Calculations with PBE in the unnamed plane-wave code are used to find the strain along [010] under uniaxial stress at which the volume per atom of Ga4Sb3As (Amm2) equals 28.565 Å³ to within 0.020 Å³. No settings other than -1, -0.5, 0, +0.5 and +1 % can be run.

Run 1 at 0 %: 28.412 Å³.

Status: the value is too low. It is known that stretching a crystal usually gives it more volume. Setting +0.5 % lies on the side this indicates, and its result is 28.491 Å³.

A straight line through the two latest points meets the target near +0.97 %, so +1 % is chosen. Result: 28.569 Å³.

This agrees with the target within tolerance, which ends the search.